## Searching crystals of space group R-3m that contain chlorine for a chosen shear modulus

The goal here is to find, among 10 crystals of space group R-3m that contain chlorine, a crystal with a shear modulus of 31.85 GPa, within 0.90 GPa. Each candidate is calculated separately with PBEsol in Quantum ESPRESSO 7.5. For each candidate we already have the volume per atom from previous calculations:

| candidate | volume per atom (Å³) |
|---|---|
| Ba2SbCl | 38.2 |
| Ca2NCl | 18.5 |
| Cs2ClF | 32.7 |
| Li4NCl | 12.3 |
| Ba2AuClO2 | 25.5 |
| Ba2NCl | 27.0 |
| Sr2NCl | 22.3 |
| Ba2PCl | 34.1 |
| Li4AsCl | 18.9 |
| K5ICl4 | 32.3 |

We can narrow the search with a trend seen in earlier results for crystals of space group R-3m that contain chlorine: those with a larger volume per atom mostly have a lower shear modulus.

A first calculation for Li4AsCl gives 15.73 GPa.

Too low. The next choice is Li4NCl, with a smaller volume per atom of 12.3 Å³, and it yields 31.78 GPa.

This crystal is the one we were looking for, so the search ends after two runs.